Among 10 crystals that contain cadmium, I searched for a minimum direct gap of 1.541 eV within 0.100 eV, running HSE06@PBE in GPAW 26.7.0 for one candidate at a time. All calculations use structures relaxed previously with r2SCAN.

The table lists the candidates and their mean atomic mass, which is known in advance.

```
candidate,structure,mean atomic mass (u)
MgZnCd2Se4,Cm,79
Zn2CdHgTe4,Cm,119
Cd6HgTe6Se,Cm,123
ZnCd3HgTe4Se,C222,119
Lu2CdS4,spinel,84
Mg2CdWO6,Imm2,44
CdCl2,Pnnm,61
MgAl2Ga2CdO8,Imm2,33
Cd5SeS4,Cm,77
Cd2TeSe,P-4m2,108
```

Previous results for crystals that contain cadmium say that a higher mean atomic mass mostly means a smaller minimum direct gap, at least within this group. The search relies on that.

The first run, for Cd6HgTe6Se, gives 1.023 eV.

Since the value is too low, a lower mean atomic mass is needed. Cd2TeSe, with 108 u, gives 1.144 eV.

Fitting a line through the last two results gives a mean atomic mass of roughly 59 u. Of the remaining crystals, CdCl2 comes closest with 61 u, and gives 4.047 eV.

That is above target. Next is Lu2CdS4, with a higher mean atomic mass of 84 u. Result: 2.165 eV.

Nothing found. Going by the data collected and the rule the search follows, the window for mean atomic mass is 84 u to 108 u, and no remaining candidate sits inside it. The nearest value came from Cd2TeSe: 1.144 eV.